For Ni5Pt (P2/m), the volume per atom should reach 11.866 Å³, give or take 0.005 Å³. The setting varied is the strain along [010] under uniaxial stress, and each run uses MACE-MPA-0 in MACE. Runs are available only at the following settings: 0, +0.75, +1.5 and +2.25 %.

At +1.5 %, the starting point, the result is 11.932 Å³. The value so far is too high. Since stretching a crystal usually gives it more volume, the next setting to try is 0 %, and it gives 11.869 Å³. This is close enough to 11.866 Å³, so no further runs are needed.